The question is at which share of Os replaced by Ru the Debye temperature of TiOs (CsCl type) reaches 470.12 K, within 3.00 K. We answer it with PET-OMAD-S calculations in UPET. Only the settings 0, 33.3, 66.7 and 100 % can be used here, so any value in between has to be judged from these runs.

At 0 %, the result is 401.65 K. Starting from an extreme setting, the first result was too low. Settings on that side are exhausted by definition, so we move inward to 66.7 %. The result there is 441.35 K.

The direction was right, but the step was too short. The next run, further on at 100 %, gives 471.06 K. That meets the target within the tolerance, which ends the search after three runs. For reference, interpolating between the runs puts exactly 470.12 K at about 98.9 %.